Problem: at which share of As replaced by P does the lattice parameter c of Al2SbAs (P-4m2) reach 5.99 Å, within 0.01 Å? Calculations with PBE in CP2K answer this. At settings other than 0, 25, 50, 75 and 100 %, no runs are possible.

To begin, 50 % is tried, giving 5.94 Å.

Since the value is too low and a single run gives no direction, a second run follows at 100 %, with 5.89 Å.

Drawing a straight line through the last two results puts the target at about 0 %, so 0 % is run next and gives 5.99 Å.

This is within the tolerance, so the search ends here.

For reference, here are all the runs in the sequence in which they were made.

| share replaced (%) | c (Å) |
|---|---|
| 50 | 5.94 |
| 100 | 5.89 |
| 0 | 5.99 |